This search covers 12 crystals that contain gallium. The goal is an elastic constant C44 of 28.15 GPa, within 1.00 GPa. Candidates are calculated one at a time with MACE-MPA-0 in MACE.

The table below lists the mean nearest-neighbour distance of each candidate from earlier calculations.

```
candidate    structure  mean nearest-neighbour distance (Å)
Ba3Ga2O6        I4/mmm                                 2.19
Al5Ga2BN8         P3m1                                 1.84
AlGaIn2Sb4         R3m                                 2.74
AlGa5BiAs5        P3m1                                 2.50
Nb15Ga           Pm-3m                                 2.85
Al3Ga2AsP4         R3m                                 2.39
Al3Ga5As4P4        R3m                                 2.42
Ga5As2P3           R3m                                 2.41
TiGaP            P-62m                                 2.56
LiGa3As2Se2      P-4m2                                 2.49
CrGaCo2        Heusler                                 2.48
GaAlAs2          P-4m2                                 2.48
```

The choice is guided by earlier results for crystals that contain gallium. In those, the mean nearest-neighbour distance and the elastic constant C44 mostly move in opposite directions. A larger mean nearest-neighbour distance therefore points to a lower elastic constant C44.

The first calculation is for TiGaP. It gives 24.15 GPa. The result is below the target. The next candidate should have a smaller mean nearest-neighbour distance. We take LiGa3As2Se2, whose mean nearest-neighbour distance is 2.49 Å. It gives 27.79 GPa. The search ends with LiGa3As2Se2. Its value of 27.79 GPa meets the target of 28.15 GPa. It took two runs.